### Biaxial strain in the (001) plane as a means to set the volume per atom of TiNbN2 (C2/m)

For TiNbN2 (C2/m), the volume per atom is to reach 10.108 Å³, within 0.020 Å³. The biaxial strain in the (001) plane needed for this is found with MACE-MPA-0 calculations in MACE. Values can be obtained at -3, -2, -1 and 0 %, but not in between.

The search starts at 0 %. This gives 10.200 Å³.
The next run uses -1 % and gives 10.104 Å³. This choice follows from the last result, which was too high, and from the fact that stretching a crystal usually gives it more volume.
This meets the target of 10.108 Å³ within the tolerance. The search is complete.